Cu3Ag (C2/m): adjusting the biaxial strain in the (001) plane to set the Fermi velocity

Runs with v2-sregTM in VASP were used to locate the biaxial strain in the (001) plane at which the Fermi velocity of Cu3Ag (C2/m) equals 10.06 ×10⁵ m/s to within 0.04 ×10⁵ m/s. Before these calculations, the structures had been relaxed with r2SCAN. Only -1.2, 0, +1.2 and +2.4 % are available as settings for the runs.

Starting at 0 %, the result is 10.15 ×10⁵ m/s. Too high, and one result says nothing about the direction. The next run, at -1.2 %, gives 10.42 ×10⁵ m/s.

The direction was wrong. A run on the other side, at +1.2 %, gives 9.93 ×10⁵ m/s. There is no setting between 0 % and +1.2 %, and the target of 10.06 ×10⁵ m/s sits between their results without either being within the tolerance. The closest is 0 %, giving 10.15 ×10⁵ m/s. A linear estimate for the target is about +0.5 %.

The runs from the description above, listed in the order they were done:

```
strain (%),mean Fermi velocity (×10⁵ m/s)
0,10.15
-1.2,10.42
1.2,9.93
```